Searching crystals of space group Pm that contain oxygen for a wanted Young's modulus

Goal: a Young's modulus of 112.98 GPa, within 6.00 GPa. Candidates: 16 crystals of space group Pm that contain oxygen. Method: MACE-MPA-0+D3(BJ) in MACE, one candidate per run. We already know the mean nearest-neighbour distance of every candidate from earlier calculations. Here they are.

| candidate | mean nearest-neighbour distance (Å) |
|---|---|
| MgZn2CdO4 | 2.00 |
| Mg2Zn5CdO8 | 1.99 |
| Si2GeSnO8 | 1.84 |
| Zn5Hg3O8 | 2.04 |
| Zr3HfO8 | 2.11 |
| CsRb3As4O8 | 2.06 |
| Mg3Zn4CdO8 | 1.99 |
| Ba2SeSO6 | 1.87 |
| Mg2Zn4Ga3InO12 | 1.97 |
| LiScNbAlO6 | 1.89 |
| Ta3SbO10 | 1.94 |
| Li6AsPO8 | 1.75 |
| Hf2GeSnO8 | 1.96 |
| Mg2Zn4GaIn3O12 | 2.00 |
| Mg2Zn3Cd3O8 | 2.02 |
| Cd2Bi2BrClO4 | 2.28 |

Among crystals of space group Pm that contain oxygen, earlier results link mean nearest-neighbour distance and Young's modulus: those with a larger mean nearest-neighbour distance mostly have a lower Young's modulus. This helps us pick.

For Mg3Zn4CdO8, the first candidate, the Young's modulus is 99.00 GPa. Since the result is too low, we choose a crystal with a smaller mean nearest-neighbour distance. This is Mg2Zn4Ga3InO12, at 1.97 Å. Its result is 110.88 GPa. This is the crystal we wanted. It took two runs.